The question was at which biaxial strain in the (11-20) plane the volume per atom of Ba2AuPtAs2 (P-6m2) would reach 26.851 Å³, within 0.050 Å³, and we answered it with PET-MAD-S 1.6 calculations in UPET 0.3.1. Only the settings -1.5, -0.75, 0, +0.75 and +1.5 % are admissible for the calculations.

At 0 %, the starting point, the calculation gave 26.702 Å³. At this point the value was too low. We knew that stretching a crystal usually gives it more volume, so we moved to +0.75 %, which gave 26.953 Å³. The target, 26.851 Å³, fell between the results for 0 % and +0.75 %, two settings right next to each other. Neither result was close enough, so the search stopped there. The best we had was +0.75 %, at 26.953 Å³. Interpolating linearly, we estimated that the target lay at about +0.45 %.